Take 12 crystals that contain tin. We look for a volume per atom of 22.8 Å³, with a tolerance of 0.9 Å³. We calculate one crystal after another with PET-OMat-S+D3(BJ) in UPET 0.3.1. One thing is known in advance: the mean atomic mass. This table gives it for each candidate.

| candidate | mean atomic mass (u) |
|---|---|
| ZrSnO4 (C2/m) | 46 |
| TiSn2S6 (C2/m) | 53 |
| SnSiO4 (I4_1/amd) | 35 |
| Sn2Se3S (P3m1) | 84 |
| Mg2SiSnN4 (Ama2) | 31 |
| Rb2SnPbBr6 (P4/mmm) | 98 |
| ZnSnSb2 (I-42d) | 107 |
| GeSnO4 (Cmmm) | 43 |
| MgSn2I3Br3 (P31m) | 98 |
| Sn3N4 (P6_3/m) | 59 |
| Si3Ge6Sn5 (R3m) | 80 |
| TiSnS4 (P3m1) | 49 |

For crystals that contain tin, a higher mean atomic mass mostly goes with a larger volume per atom. That is what earlier results show. So it guides which candidate we pick.

We start with GeSnO4. The result is 11.0 Å³.

We fell short. So we pick Si3Ge6Sn5, which has a higher mean atomic mass of 80 u. The result is 26.5 Å³.

The value is above the target. Next comes a crystal with a lower mean atomic mass: Sn3N4, at 59 u. Its result is 16.8 Å³.

Start with the rule that guided the search. Combined with our results, it says the mean atomic mass should lie between 59 u and 80 u. Then compare that with the candidates still untried. There is no overlap. The nearest we came was 26.5 Å³, for Si3Ge6Sn5. So we stop here without finding the crystal we wanted.